We search for the biaxial strain in the (111) plane that sets the in-plane stress of FeSi (P2_13) to -2.225 GPa within 0.500 GPa. Each run uses PBE in GPAW. Calculations are available only at -1, -0.5, +0.5 and +1 %.

The first run, at +1 %, gives 4.520 GPa.

The current result is too high. It is known that more stretching needs more tensile stress. This points to -0.5 %, which yields -2.413 GPa.

This agrees with the target within the tolerance, and the search ends.